A prescribed maximum zone-centre phonon frequency without LO shift for ZnO2 (Pa-3) and the biaxial strain in the (001) plane required to reach it

The biaxial strain in the (001) plane at which the maximum zone-centre phonon frequency without LO shift of ZnO2 (Pa-3) attains 886 cm⁻¹, to within 1 cm⁻¹, is to be determined. For this purpose, calculations are carried out with PBEsol using the unnamed code. The settings open to calculation are restricted to -4.5, -3, -1.5 and 0 %.

A first calculation is made at -1.5 %, giving 877 cm⁻¹. This value is too low. Since a single run does not show in which direction to proceed, a second run is made at -4.5 %. It gives 894 cm⁻¹. A straight line through the last two runs reaches the target at about -3.1 %. The nearest available setting is -3 %, which gives 886 cm⁻¹. This is within the tolerance, and the search ends.

The runs described above are listed in the table below in the order in which they were carried out.

| strain (%) | max. phonon at Γ, no LO shift (cm⁻¹) |
|---|---|
| -1.5 | 877 |
| -4.5 | 894 |
| -3 | 886 |